For LaHfNO2 (Pmma), the pressure is sought at which the lattice parameter a amounts to 5.822 Å, with a tolerance of 0.005 Å. Calculations with r2SCAN in VASP serve to find it. The settings open to calculation are restricted to 0, 3, 6, 9 and 12 GPa.

The starting point is 0 GPa, for which 5.924 Å is found.

The value obtained so far is too high. Since pressure usually shortens the lattice parameters, the next run is made at 6 GPa, which gives 5.863 Å.

From a straight line through the two most recent results, the target is expected at about 10.0 GPa. At 9 GPa, the closest setting available, 5.836 Å is obtained.

The direction of the last step was correct, but its size was too small. At 12 GPa, further along, 5.811 Å is obtained.

No setting meets the tolerance. The settings 9 GPa and 12 GPa are neighbours, and their results enclose the target of 5.822 Å without either coming close enough. Of the two, 12 GPa comes closest, giving 5.811 Å. Interpolating linearly between them, the target would be reached at about 10.7 GPa.